## Matching a target mean nearest-neighbour distance within a set of crystals that contain titanium

The question here is which of 12 crystals that contain titanium has a mean nearest-neighbour distance of 1.9730 Å, within 0.0300 Å, where the mean nearest-neighbour distance is calculated with PET-OMat-S in UPET 0.3.1 one candidate at a time. Below, each candidate is shown with its mean atomic mass, known beforehand.

<table>
<tr><th>candidate</th><th>structure</th><th>mean atomic mass (u)</th></tr>
<tr><td>ZrHfTi2N2</td><td>Cmmm</td><td>65.58</td></tr>
<tr><td>ZrTiO4</td><td>I-4m2</td><td>33.85</td></tr>
<tr><td>TiV2W</td><td>Heusler</td><td>83.40</td></tr>
<tr><td>TiMnZnPb</td><td>Pmm2</td><td>93.85</td></tr>
<tr><td>Ti3CrMoN5</td><td>I4mm</td><td>36.16</td></tr>
<tr><td>Hf2TiGeO8</td><td>P-4m2</td><td>50.46</td></tr>
<tr><td>Ti6FeTeS</td><td>P-6</td><td>55.86</td></tr>
<tr><td>YTiO3</td><td>P3m1</td><td>36.95</td></tr>
<tr><td>BaHfTi2O7</td><td>Imma</td><td>47.60</td></tr>
<tr><td>TiZnGa2</td><td>P4/mmm</td><td>63.17</td></tr>
<tr><td>TiCdSbN</td><td>P3m1</td><td>74.01</td></tr>
<tr><td>Zr2Ti2CrN5</td><td>Immm</td><td>40.02</td></tr>
</table>

Since earlier results for crystals that contain titanium show that those with a higher mean atomic mass mostly have a larger mean nearest-neighbour distance, we let the mean atomic mass guide which candidate comes next.

The search begins with TiV2W, at 2.6828 Å. That is too high, so a crystal with a lower mean atomic mass is next: YTiO3, whose mean atomic mass is 36.95 u. It gives 2.1257 Å. The target lies below this value. The next crystal should have a lower mean atomic mass, and ZrTiO4, at 33.85 u, is chosen. Its result is 2.0014 Å. This crystal therefore fulfils the search, which ends after three runs.